Problem: which of 11 crystals of space group P4/mmm has a formation energy of −1.67 eV/atom, within 0.10 eV/atom? We calculate the formation energy one candidate at a time, with PBE in Quantum ESPRESSO.

The table lists the mean nearest-neighbour distance of each candidate. These values come from earlier calculations.

```
candidate  mean nearest-neighbour distance (Å)
CoCu3                                     2.49
LaYFe2O6                                  2.07
Ba2ZrTiO6                                 2.20
CoNiSi2                                   2.42
BaCaCd2O4                                 2.34
Fe4Co3Ni                                  2.46
SrFeO2                                    2.13
CsPbICl2                                  3.18
GaInP2                                    2.63
NiPd                                      2.63
Y2GaAg                                    3.12
```

We can use a trend found in earlier results for crystals of space group P4/mmm. In these crystals, the formation energy is mostly higher where the mean nearest-neighbour distance is larger. That guides our choice.

The first candidate is CoNiSi2. Its formation energy comes out as −0.32 eV/atom. The last result lies above the target. We pick LaYFe2O6, since its mean nearest-neighbour distance of 2.07 Å is smaller. Its result is −2.28 eV/atom. We draw a straight line through the last two results. It reaches the target near a mean nearest-neighbour distance of 2.18 Å. The closest candidate left is Ba2ZrTiO6 (2.20 Å), which gives −3.18 eV/atom. The rule of thumb fails for Ba2ZrTiO6. Its result lies further from the target. The mean nearest-neighbour distance is only a rough guide, and we continue. We are below the target. We therefore move to a larger mean nearest-neighbour distance. The candidate BaCaCd2O4 has 2.34 Å and gives −1.67 eV/atom. This is within the tolerance. So this crystal is the one we were looking for.